## Search over biaxial strain in the (001) plane for a specified mean nearest-neighbour distance of CdTe (zinc blende)

The aim is to establish, by Stillinger-Weber calculations in LAMMPS 22 Jul 2025, the biaxial strain in the (001) plane at which the mean nearest-neighbour distance of CdTe (zinc blende) equals 2.845 Å to within 0.002 Å. Calculations can only be run at the following settings: 0, +1, +2 and +3 %.

Starting at 0 %, the value obtained is 2.817 Å.

Because stretching a crystal usually moves its atoms apart, a value that is too low points towards +2 %. That setting is run next and yields 2.839 Å.

On a linear estimate the target lies at roughly +2.5 %, so the next run was at +3 %. It gives 2.849 Å.

No available setting is acceptable. The results for +2 % and +3 %, adjacent in the range, lie either side of the target of 2.845 Å but both outside tolerance. +3 % gives the nearer value, 2.849 Å, and linear interpolation suggests about +2.6 %.